The task is to find the biaxial strain in the (100) plane that gives Cs2Rb2BrCl3 (P4mm) a minimum direct gap of 4.684 eV within 0.006 eV. Each run is a PBE+D4 calculation in CP2K. The set of possible settings is fixed: -0.8, 0, +0.8 and +1.6 %.

Starting at 0 %, the result is 4.664 eV.

This falls short of the target. A second run at +0.8 % is needed to see which way to move, and it gives 4.615 eV.

That moved away from the target, so I switched to -0.8 %, on the opposite side, which gives 4.685 eV.

The value is acceptably close to 4.684 eV, so no further runs are needed.